Which of the films that contain silicon reaches a target ionisation energy

Which of 13 films that contain silicon has an ionisation energy of 9.636 eV, within 0.200 eV? We calculate the ionisation energy candidate by candidate with HSE06@PBE in GPAW. We take the crystal structures as relaxed with LDA and do not relax them again.

Before the search starts, we list the band gap of each candidate from earlier calculations.

```
candidate	crystal structure	film	band gap (eV)
SiSn(0001)	R-3m	13.7 Å, H-capped	1.2
MgSiO3(001)	Pnma	9.5 Å	5.4
ZrSi3O8(100)	Cmmm	8.9 Å	4.0
Si15P2N18(0001)	–	7 Å, P at the surface	2.8
Si15Sb2N18(0001)	–	7 Å, Sb at the surface	2.4
SiGe3(11-20)	R3m	11.8 Å, H-capped	1.5
SiGe(001)	Pmma	11.0 Å, H-capped	1.7
SiGeSnN4(010)	P2_1/m	4.7 Å	1.1
SiO2(110)	C222_1	4.3 Å	7.5
Ge2SiN4(010)	P2_1/m	7.5 Å	2.2
Si5Se2O8(001)	–	9 Å, Se at the surface	3.5
SnSiO4(100)	P-42_1m	6.7 Å	3.8
Si5S2O8(001)	–	9 Å, S at the surface	4.2
```

Among films that contain silicon, a larger band gap mostly goes with a higher ionisation energy, according to earlier results. We use this to pick the next candidate. We start with SnSiO4(100). The calculation gives 9.007 eV. This is too low, so we take a crystal with a larger band gap next: Si5S2O8(001), whose band gap is 4.2 eV. It gives 7.882 eV. With Si5S2O8(001) we move away from the target despite its band gap. We keep searching. Since the result is too low, we go to a larger band gap: MgSiO3(001), at 5.4 eV, gives 8.053 eV. Too low. Next comes SiO2(110), with a larger band gap of 7.5 eV. We obtain 9.737 eV. This crystal is the one the search looks for, and the search ends after four runs.